## Which of the crystals that contain gallium has the effective electron mass we need

This search covers 13 crystals that contain gallium and looks for an effective electron mass of 0.31 mₑ within 0.01 mₑ, using PBE+D3(BJ) as implemented in SIESTA for one candidate after another. Before these calculations, all structures had been relaxed with PBEsol.

For each candidate, the minimum direct gap is known from earlier calculations and is given in the following table.

| candidate | minimum direct gap (eV) |
|---|---|
| GaIn4AsP4 (Cm) | 0.6 |
| Al2GaInSe6 (Pm) | 0.9 |
| Ga5CuS8 (P-42m) | 1.3 |
| Ga3SbAsP (Cm) | 0.5 |
| Ga3InN4 (P3m1) | 0.8 |
| Al2GaInS6 (Pm) | 1.5 |
| Ga2O3 (C2/m) | 2.2 |
| Al2GaIn2As5 (R3m) | 0.4 |
| Al4Ga4AsP7 (P3m1) | 1.3 |
| MgGa2GeN4 (I-4) | 2.0 |
| Al2GaInO6 (Pm) | 2.0 |
| AlGaIn2S6 (Cm) | 1.7 |
| GaAlP2 (Pmc2_1) | 1.6 |

For crystals that contain gallium, earlier results show an effective electron mass that is mostly larger where the minimum direct gap is larger. We let this guide which candidate to try.

We start with Al2GaInO6, which gives 0.40 mₑ. Above target, so we go to GaAlP2, whose minimum direct gap is smaller at 1.6 eV. Result: 0.31 mₑ. GaAlP2 meets the target with 0.31 mₑ, after two runs.